## Locating a target electronic permittivity within crystals that contain titanium

The electronic permittivity of 11 crystals that contain titanium is computed candidate by candidate at the PBE level in VASP 6.6.1 until a value of 5.7 within 0.1 is obtained.

Below, the candidates are given with the minimum direct gap known from earlier calculations.

```
candidate,structure,minimum direct gap (eV)
MgTiO3,R3c,3.573
CaTiO3,R3m,3.099
TiO2,P2_1/c,2.370
ZrHf2TiO8,C222,2.955
SrCaTi2O6,I-42m,2.162
SrTiSnPbO6,R3m,2.913
TiSnO4,Cmmm,1.609
La2TiPbO6,R-3,2.230
ScTiTaO6,P4_2nm,2.374
Zr2HfTiO8,C222,2.950
SrTiO3,Imma,1.878
```

The choice of candidates is guided by earlier results for crystals that contain titanium, in which those with a larger minimum direct gap mostly show a lower electronic permittivity.

1. SrCaTi2O6 is calculated first and gives 6.3.
2. Since this result is too high, a crystal with a larger minimum direct gap is selected next: ScTiTaO6, with 2.374 eV, which gives 6.1.
3. Linear estimation based on the last two results indicates a minimum direct gap of roughly 2.798 eV. The candidate nearest to this, SrTiSnPbO6 at 2.913 eV, results in 6.0.
4. A larger minimum direct gap is sought next because the value is too high, and CaTiO3, with a minimum direct gap of 3.099 eV, gives 5.6.

With this value, the target of 5.7 is reached, and this crystal was taken as the answer after four runs.